Finding the strain along [100] under uniaxial stress that gives InAlN2 (P-4m2) the wanted minimum direct gap

The question here is at which strain along [100] under uniaxial stress the minimum direct gap of InAlN2 (P-4m2) reaches 0.980 eV, within 0.005 eV. Calculations with WC in Elk are used to answer it. Structural relaxation was done in advance with r2SCAN, and these calculations start from the relaxed structures. Runs are possible at 0, +1, +2 and +3 % and at no other setting.

At 0 %, the first calculation gives 1.088 eV.
The starting setting sat at the edge of what is available, and the value it produced is too high. That leaves only settings on one side. Running +2 % next gives 1.016 eV.
The straight line through the last two points crosses the target at about +3.0 %. Running at +3 %, the closest available setting, gives 0.980 eV.
The value falls within the tolerance of the target, which completes the search in three runs.